The aim was a strain normal to the plane of 0.830 % for Ga2AsP (P-4m2), with a tolerance of 0.200 %, reached by varying the biaxial strain in the (001) plane. All runs were done in VASP at the r2SCAN+rVV10 level. Runs were available for -2, -1, +1 and +2 %, and only for these.

The first run, at +1 %, gave -1.082 %. The result up to this point was too low, and a crystal that is stretched in a plane usually gets thinner across it. The search accordingly moved to -2 %, where the value was 1.711 %.

From the last two runs, a linear estimate placed the target near -1.1 %. Since -1 % was the closest available setting, it was used, giving 0.875 %. Since this met the target within the tolerance, the search was complete after three runs.